Take 10 crystals of space group Fm-3m. We're looking for a formation energy of -0.57 eV/atom, to within 0.09 eV/atom. We compute one candidate at a time, with LDA in SIESTA.

For each candidate we already know the mean atomic mass. Here it is:

```
candidate  mean atomic mass (u)
Li6ZnCl8                     26
Sr2TaInO6                    57
Rb2NbSbO6                    48
FePb2I6                     137
Sr2NbAlO6                    39
Ba2MgWS6                     68
Ba2MgWSe6                    96
Ba2MgWO6                     58
Ba2NaBrO6                    47
Ca2FeI6                     100
```

In crystals of space group Fm-3m, earlier results link the two. A higher mean atomic mass mostly means a higher formation energy. We let that steer the choice. We start with Sr2NbAlO6. Its formation energy comes out at -3.53 eV/atom. The value is too low, so we move to a higher mean atomic mass. We take FePb2I6 (137 u) and get -0.60 eV/atom. Good. This is the crystal we wanted.